On the biaxial strain in the (100) plane required for a given mean nearest-neighbour distance of ZnCoSiO4 (Imma)

At what biaxial strain in the (100) plane does the mean nearest-neighbour distance of ZnCoSiO4 (Imma) reach 1.8404 Å, to within 0.0010 Å? This question is addressed here by calculations with rigid-ion Morse in LAMMPS. The set of settings at which calculations were possible is limited to -2, -1, 0, +1 and +2 %.

The starting point is +2 %, for which the calculation returns 1.8670 Å.

The value obtained so far is too high. Since stretching a crystal usually moves its atoms apart, the next run uses 0 %, which gives 1.8531 Å.

A straight line through the preceding two runs meets the target at approximately −1.8 %. Since −2 % is the nearest setting available, the calculation is made there, giving 1.8398 Å.

This value meets the target of 1.8404 Å within the tolerance, so no further runs are required.